Search over share of Sb replaced by As for a prescribed density of BSb (zinc blende)

To identify the share of Sb replaced by As giving a density of 5.50 g/cm³ (tolerance 0.05 g/cm³) for BSb (zinc blende), we performed PET-OMAD-S calculations in UPET at several settings. Runs are available at 0, 25, 50, 75 and 100 % and at no other settings.

At 0 %, the calculated value is 6.18 g/cm³. Since the first run was made at an extreme setting and the value obtained was too high, the remaining settings all lie on one side. Of these, 25 % is the next, and it gives 6.01 g/cm³. A straight line through the last two runs reaches the target at about 100 %. The nearest available setting is 100 %, which gives 5.22 g/cm³. From the last two runs, a linear estimate puts the target at approximately 73 %. At 75 %, the closest available setting, the value is 5.53 g/cm³. With the target of 5.50 g/cm³ now matched within the tolerance, the search ends after four runs.